**Candidate selection for a required volume per atom among crystals that contain aluminium**

We require a crystal, from 12 crystals that contain aluminium, whose volume per atom is 21.5 Å³ (tolerance 0.5 Å³). Each candidate is calculated in turn with GPAW 26.7.0 at the PBE+D3(BJ) level. The mean atomic mass of each candidate is already known and is listed below.

```
candidate            mean atomic mass (u)
Al3SbAs2 (Imm2)                     58.76
AlCuAsI (R3m)                       73.09
AlGa9In2Se12 (P31m)                 76.32
Al2PN (Amm2)                        24.74
AlAuCl4 (C2/m)                      60.96
Al2Se3 (P-3m1)                      58.18
Al4Se3S3 (P2/m)                     44.10
Al2AsN (P4/mmm)                     35.72
Al2Ga5InTe8 (P3m1)                  96.14
AlB2As3 (P-3m1)                     45.56
Al3Ga5Se8 (P3m1)                    66.33
Al3Ga5Se6S2 (P3m1)                  60.47
```

Past results for crystals that contain aluminium suggest that a higher mean atomic mass mostly means a larger volume per atom, and this is used to guide the search.

The first candidate is Al2AsN, with a volume per atom of 13.5 Å³.

This is below the target, so a crystal with a higher mean atomic mass was chosen next: Al3Ga5Se8, whose mean atomic mass is 66.33 u. It gives 24.5 Å³.

From the last two results, a linear estimate puts the target at a mean atomic mass of roughly 57.98 u. Among those left, Al2Se3 is nearest with 58.18 u. It yielded 21.3 Å³.

This crystal meets the requirement, and no further candidates need checking.